**The density of MgSe (rock salt) as a function of biaxial strain in the (001) plane**

Using PBEsol in Quantum ESPRESSO, we look for the biaxial strain in the (001) plane at which MgSe (rock salt) reaches a density of 4.097 g/cm³, allowing a deviation of 0.010 g/cm³. It is worth keeping in mind that the runs are limited to a fixed set of settings, namely -1.2, 0, +1.2 and +2.4 %.

Our first run is at 0 %. It gives 4.239 g/cm³.
As stretching a crystal usually lowers its density, and the present value is too high, the search moves towards +1.2 %. With this setting we obtain 4.165 g/cm³.
Drawing a straight line through the last two results, we expect the target near +2.3 %. We run the closest available setting, +2.4 %, and obtain 4.093 g/cm³.
This is within the tolerance of the target, so the search ends here.